In this section, the biaxial strain in the (100) plane was sought at which the strain normal to the plane of CsBaSb4 (Pm) reached 0.81 % to within 0.08 %. The runs were made with PBE in VASP 6.6.1. No settings other than -1, -0.5, +0.5 and +1 % could be used for the runs.

Starting at +1 %, the calculation gave −0.79 %. Because a crystal that is stretched in a plane usually gets thinner across it, and the value up to this point was too low, +0.5 % was taken as the next setting. It yielded −0.39 %.

A straight line through the last two runs reached the target at about −1.00 %. The nearest available setting was −1 %, which gave 0.81 %. With this value inside the tolerance, the search was complete after three runs.